At what pressure does the density of SrRuO3 (cubic perovskite) reach 6.56 g/cm³ within 0.02 g/cm³? Runs with PBE in Quantum ESPRESSO settle this. Calculations are available only at 0, 2.5, 5, 7.5 and 10 GPa, so the answer must be chosen from these settings.

The first run, at 0 GPa, gives 6.30 g/cm³. It is known that pressure raises the density. The present value is too low, so the search moves to 2.5 GPa and obtains 6.40 g/cm³. From a linear estimate based on the last two runs, the target should lie near 6.5 GPa. The run at 7.5 GPa, the nearest available setting, gives 6.57 g/cm³. With this result inside the tolerance, the search stops.

For reference, the runs described above are listed below in the order of execution.

```
pressure (GPa)  density (g/cm³)
0                          6.30
2.5                        6.40
7.5                        6.57
```